## Finding the pressure that gives Ga4CdNiBi4 (C222) a chosen density

The pressure is adjusted until the density of Ga4CdNiBi4 (C222) lies within 0.03 g/cm³ of 9.36 g/cm³. Each run uses PBEsol as implemented in VASP 6.6.1. The calculations are available only at the following settings: 0, 1.5, 3 and 4.5 GPa.

A first calculation is made at 0 GPa. It yields 8.89 g/cm³. The value obtained so far was too low. It is known that pressure raises the density. The next run therefore used 3 GPa, on the side this points to. It gave 9.35 g/cm³. This value is within the tolerance. The search ends after two runs.